### Finding a crystal with the wanted maximum zone-centre phonon frequency without LO shift among crystals of space group P1 that contain sulfur

To find which of 8 crystals of space group P1 that contain sulfur had a maximum zone-centre phonon frequency without LO shift of 355.8 cm⁻¹ (tolerance 10.0 cm⁻¹), I calculated the maximum zone-centre phonon frequency without LO shift candidate by candidate using UPET with PET-OMat-S.

I already had the mean atomic mass for all candidates:

```
candidate	mean atomic mass (u)
Ag4SiGeS6	60.38
CuAg2HgAs2S6	68.51
TlAgTeS	117.98
ScAgTeS	78.12
Li4SiGeS6	26.74
ZnAg2HgAs2S6	68.66
MgAg2HgAs2S6	65.24
SnPb5Se2S4	120.07
```

I relied on a trend seen in earlier results for crystals of space group P1 that contain sulfur: a higher mean atomic mass mostly came with a lower maximum zone-centre phonon frequency without LO shift. My first pick was Li4SiGeS6, with a result of 568.5 cm⁻¹. The result was above the target, so the next candidate needed a higher mean atomic mass. I chose ZnAg2HgAs2S6 (68.66 u), which gave 358.8 cm⁻¹. That matched the target of 355.8 cm⁻¹ within the tolerance, which made this crystal the answer.